Finding the biaxial strain in the (001) plane that gives FeCo3Ni (Cm) a set density

Task: find the biaxial strain in the (001) plane at which the density of FeCo3Ni (Cm) reaches 8.674 g/cm³ within 0.008 g/cm³, using EAM calculations in LAMMPS. The calculations can be run at -2.25, -1.5, -0.75 and 0 % and at no other setting.

First, at −0.75 %, the result is 8.726 g/cm³.

Stretching a crystal usually lowers its density. With the value too high, the search moves to 0 %, which gives 8.674 g/cm³.

The result is close enough to 8.674 g/cm³, so the search is complete after two runs.